### Tuning the band gap of LiAgF2 (R-3m) by strain along [1-100] under uniaxial stress

Using GPAW 26.7.0 with PBE0@PBE, we searched for the strain along [1-100] under uniaxial stress that brought the band gap of LiAgF2 (R-3m) to 3.94 eV, within a tolerance of 0.01 eV. Prior to these calculations, the structures were relaxed with PBE. Only the settings -3, -2, -1 and 0 % were available for the calculations.

The first run, at 0 %, gave 3.97 eV.
An extreme setting was used first, and its result was too high. This left settings on one side only. Of these, -2 % was calculated next, with a result of 3.91 eV.
A straight line through the last two runs reached the target at about -1.0 %. The nearest available setting, -1 %, gave 3.94 eV.
With this value within the tolerance, the search ended.